A maximum atomic spin moment of 4.3 μB, to within 0.1 μB, is sought among 10 crystals of space group Immm. One candidate at a time is calculated with PBE+U in VASP 6.6.1. Earlier calculations have given the volume per atom for every candidate. These values are collected below.

<table>
<tr><th>candidate</th><th>volume per atom (Å³)</th></tr>
<tr><td>Sr3Fe2O5</td><td>15.0</td></tr>
<tr><td>Ba3Co2O5</td><td>16.9</td></tr>
<tr><td>Ca3Fe2O5</td><td>13.1</td></tr>
<tr><td>Ba3Fe2O5</td><td>17.2</td></tr>
<tr><td>Gd2LuRu4Ge4</td><td>18.3</td></tr>
<tr><td>Gd3Co6Sn5</td><td>18.7</td></tr>
<tr><td>Ca3Mn2O5</td><td>13.2</td></tr>
<tr><td>Gd3Pd4Si4</td><td>18.4</td></tr>
<tr><td>Ba3Mn2O5</td><td>17.5</td></tr>
<tr><td>Ba2CrCu2O5</td><td>14.5</td></tr>
</table>

Among crystals of space group Immm, those with a larger volume per atom have mostly been found to have a larger maximum atomic spin moment as well. The choice is guided accordingly. The first crystal calculated is Sr3Fe2O5, with a maximum atomic spin moment of 3.7 μB. The value falls short of the target. Next, Ba3Co2O5 is chosen for its larger volume per atom (16.9 Å³), and 2.5 μB is obtained. For Ba3Co2O5, the rule of thumb fails, as the result departs from the target. Other factors besides the volume per atom must play a part, and the search proceeds. Since the result is too low, a larger volume per atom is required. The candidate Gd3Co6Sn5 (18.7 Å³) gives 7.0 μB. A straight line through the last two results puts the target at a volume per atom of about 17.6 Å³. Of the remaining candidates, Ba3Mn2O5 comes nearest (17.5 Å³) and gives 4.3 μB. The search is ended here, since this crystal is the one sought. It was found after four runs.